Screening of crystals that contain hafnium for a set basal-plane Drude plasma energy

The aim is to find, among 9 crystals that contain hafnium, one with a basal-plane Drude plasma energy of 4.686 eV, within 0.100 eV. Candidates are calculated one at a time with PBE in VASP. The table below lists the volume per atom of each candidate, taken from earlier calculations.

```
candidate  structure  volume per atom (Å³)
HfNbC2          R-3m                 11.84
HfNi2Si2      I4/mmm                 13.64
HfTaNbN3        I4mm                 11.15
HfWMoC2          R3m                 12.75
ZrHfCN        P4/mmm                 12.35
ZrHf2CN2        P3m1                 12.16
Zr2HfN3       I4/mmm                 11.99
ZrHf           P-3m1                 22.92
ZrHfTiN3        P3m1                 11.17
```

Guiding the choice here is a trend from earlier results for crystals that contain hafnium, in which a larger volume per atom mostly comes with a lower basal-plane Drude plasma energy. The search begins with Zr2HfN3, which gives 8.128 eV. Since the result is too high, ZrHf is chosen for its larger volume per atom (22.92 Å³). It gives 3.848 eV. HfNi2Si2 follows, as its volume per atom of 13.64 Å³ is smaller and the last result was too low. The result is 4.649 eV. This matches the target of 4.686 eV within the tolerance, and after three runs the crystal sought has been found.